We look for the pressure that brings the lattice parameter a of NbMoCN (R3m) to 3.1316 Å, allowing a deviation of 0.0020 Å. The runs are PBE calculations carried out in VASP 6.6.1. Calculations are available only at 0, 3, 6, 9 and 12 GPa, so the answer has to be chosen from among these settings.

A first calculation at 0 GPa yields 3.1361 Å. As the value we have is too high, we use the fact that pressure usually shortens the lattice parameters to decide where to go next. This points to 6 GPa, for which the calculation gives 3.1182 Å. The target falls between what 0 GPa and 6 GPa gave, so 3 GPa comes next and gives 3.1269 Å. Although 3.1316 Å falls between the results for the neighbouring settings 0 GPa and 3 GPa, neither of them comes within the tolerance, so the search ends without a match. Of the two, 0 GPa comes closest with 3.1361 Å, and interpolating linearly between them puts the target near 1.5 GPa.